The task is to find, among 10 crystals with the zinc-blende structure that contain nitrogen, one with a maximum zone-centre phonon frequency without LO shift of 553.78 cm⁻¹, within 8.00 cm⁻¹. Candidates are calculated one by one with PET-OMat-S in UPET.

Earlier calculations give the volume per atom for each candidate. The values are listed below.

```
candidate,volume per atom (Å³)
InN,16.11
AlN,10.66
GaN,11.76
MnN,9.96
NiN,10.05
BN,5.94
ZnN,11.99
GdN,19.06
CoN,9.59
FeN,9.43
```

We rely on a trend seen in crystals with the zinc-blende structure that contain nitrogen. There, the maximum zone-centre phonon frequency without LO shift is mostly lower when the volume per atom is larger. The trend applies only to crystals with the zinc-blende structure that contain nitrogen. The search begins with ZnN. The result is 426.17 cm⁻¹. This is too low. The next candidate should have a smaller volume per atom. FeN, at 9.43 Å³, gives 607.96 cm⁻¹. The last two results, joined by a straight line, suggest a volume per atom of about 10.19 Å³. Next is NiN, whose volume per atom of 10.05 Å³ comes nearest. It gives 514.75 cm⁻¹. Since the result is too low, the next choice is CoN, with a smaller volume per atom of 9.59 Å³. The calculation gives 575.42 cm⁻¹. This is too high. The next candidate should have a larger volume per atom. MnN, at 9.96 Å³, gives 550.80 cm⁻¹. This crystal is the one we were looking for. The search ends after five runs.